We search 15 crystals that contain cobalt for one with a density of 8.368 g/cm³, within 0.400 g/cm³, computing candidates one by one with OFR2 in VASP 6.6.1.

Known values of mean atomic mass for all candidates:

| candidate | mean atomic mass (u) |
|---|---|
| MnCo2Pb (Heusler) | 95 |
| Ti3Al3Co2IrRu3 (Imm2) | 70 |
| FeCo (CsCl type) | 57 |
| AlCo2Si2 (P-3m1) | 40 |
| CoNiRuSi6 (P3m1) | 43 |
| V3Co (Pm-3n) | 53 |
| NbCoSi (half-Heusler) | 60 |
| MnFe2Co (P4/mmm) | 56 |
| CoPt7 (Fm-3m) | 178 |
| CoPt (P4/mmm) | 127 |
| LiCo2Ge (Heusler) | 49 |
| Co7Pt (Fm-3m) | 76 |
| CoNiIrSi6 (P3m1) | 53 |
| GaCo (CsCl type) | 64 |
| Nb2Co2SiGe (P-4m2) | 67 |

Guiding the search is a trend seen earlier in crystals that contain cobalt, whose members with a higher mean atomic mass mostly show a higher density.

1. First up is CoPt: 16.192 g/cm³.
2. The value lies above the target. Next is MnFe2Co, whose mean atomic mass of 56 u is lower, and it gives 8.534 g/cm³.

The search is therefore over: this crystal meets 8.368 g/cm³.